## K4Sb3 (Cmcm): finding the share of Sb replaced by P that gives a chosen lattice parameter a

We seek the share of Sb replaced by P at which the lattice parameter a of K4Sb3 (Cmcm) comes to 5.1919 Å, within 0.0500 Å. Each run is a calculation with PBE in VASP. Runs are possible at 0, 16.7, 66.7, 83.3 and 100 % and at no other setting.

At 83.3 %, the calculation yields 5.0450 Å.

With the value below the target, a probe at 66.7 % follows. It returns 5.0829 Å.

A straight line through the last two runs reaches the target at about 19 %. The nearest available setting is 16.7 %, and it gives 5.3570 Å.

No available setting meets the target of 5.1919 Å. The two neighbouring settings 16.7 % and 66.7 % give results on either side of it. Both miss the tolerance. The nearest result is that of 66.7 %, which gives 5.0829 Å. Linear interpolation places the target at about 47 %.